### Adjusting the pressure to set the lattice parameter b of Ni3PdGe4 (Pm)

We seek the pressure at which Ni3PdGe4 (Pm) has a lattice parameter b of 3.479 Å, to within 0.003 Å, and determine it with PET-OMat-S calculations in UPET. We are restricted to the settings 0, 1.5, 3, 4.5 and 6 GPa, since these are the only ones for which calculations can be run.

The first run, at 0 GPa, gives 3.486 Å.

The value so far is too high. Since pressure usually shortens the lattice parameters, the next setting lies on the side that corrects this, and it is 1.5 GPa. It gives 3.469 Å. Between the results for 0 GPa and 1.5 GPa, which are neighbours among the available settings, lies the target of 3.479 Å. Neither result falls within the tolerance, so no setting satisfies the search. The nearer is 0 GPa, giving 3.486 Å, and a straight line between the two results would reach the target at about 0.6 GPa.